Which of 11 crystals that contain selenium has a minimum direct gap of 1.510 eV, within 0.090 eV? Candidates are calculated one at a time with PBE0 in VASP. For the structures, a prior PBE relaxation was used. For guidance, the table gives the known mean atomic mass of every candidate.

```json
[
  {"candidate": "AlAgSeS", "structure": "I2_12_12_1", "mean atomic mass (u)": 61.5},
  {"candidate": "HgPbSeS", "structure": "P3m1", "mean atomic mass (u)": 129.7},
  {"candidate": "ZnSe", "structure": "wurtzite", "mean atomic mass (u)": 72.2},
  {"candidate": "MgSe", "structure": "zinc blende", "mean atomic mass (u)": 51.6},
  {"candidate": "Mg4TeSe2S", "structure": "P3m1", "mean atomic mass (u)": 51.9},
  {"candidate": "Cd5Te3Se2", "structure": "I-4m2", "mean atomic mass (u)": 110.3},
  {"candidate": "Zn2SeS", "structure": "P3m1", "mean atomic mass (u)": 60.4},
  {"candidate": "Pb2TeSe", "structure": "R-3m", "mean atomic mass (u)": 155.2},
  {"candidate": "Mg4TeSe3", "structure": "P-43m", "mean atomic mass (u)": 57.7},
  {"candidate": "CdPbSeS", "structure": "P3m1", "mean atomic mass (u)": 107.7},
  {"candidate": "Pb4SeS3", "structure": "R-3m", "mean atomic mass (u)": 125.5}
]
```

Within crystals that contain selenium, earlier results mostly pair a higher mean atomic mass with a smaller minimum direct gap. The selection follows this. First candidate: ZnSe, with a minimum direct gap of 2.968 eV. With the value too high, Pb4SeS3 comes next for its higher mean atomic mass of 125.5 u, and it gives 1.506 eV. This is the crystal we were looking for, so the search stops here.